**Matching a chosen mean nearest-neighbour distance within crystals of space group Pmmm**

Which of 13 crystals of space group Pmmm has a mean nearest-neighbour distance of 3.05 Å, to within 0.03 Å? The mean nearest-neighbour distance is calculated with PBEsol in the unnamed code, one candidate at a time.

Known in advance for every candidate is its mean atomic mass, given here.

| candidate | mean atomic mass (u) |
|---|---|
| Co2PdRuSi8 | 46 |
| Co2PtRuSi8 | 53 |
| Cd4Se3S | 90 |
| MnZnNiRh | 70 |
| Pb6Te3SeS2 | 147 |
| Ti3MoN4 | 37 |
| Sc3GaN4 | 33 |
| MnAlNiAu | 84 |
| ZrTi3N4 | 36 |
| Co2NiRuSi8 | 42 |
| MnFeNi3Pd3 | 76 |
| ZrHf2NbSi4 | 82 |
| MgZnCdSnO4 | 48 |

For crystals of space group Pmmm, earlier results link a higher mean atomic mass with a larger mean nearest-neighbour distance in most cases. That trend steers the choice of candidate.

The first candidate is MnAlNiAu, with a mean nearest-neighbour distance of 2.66 Å. Too low. The next candidate should have a higher mean atomic mass, so Pb6Te3SeS2 (147 u) is tried. It gives 3.05 Å. Having found the crystal that meets the target, the search stops after two runs.